### Biaxial strain in the (0001) plane needed for a given volume per atom in Al2O3 (R3m)

Which biaxial strain in the (0001) plane gives Al2O3 (R3m) a volume per atom of 8.92 Å³, within 0.02 Å³? Runs with r2SCAN in the unnamed code settle it. The available settings are -0.75, 0, +0.75 and +1.5 %, and no others can be run.

A run at 0 % yields 9.03 Å³.

The current value is too high. It is known that stretching a crystal usually gives it more volume. This points to −0.75 %, and the run there gives 8.92 Å³.

This is within the tolerance of the target, so the search ends.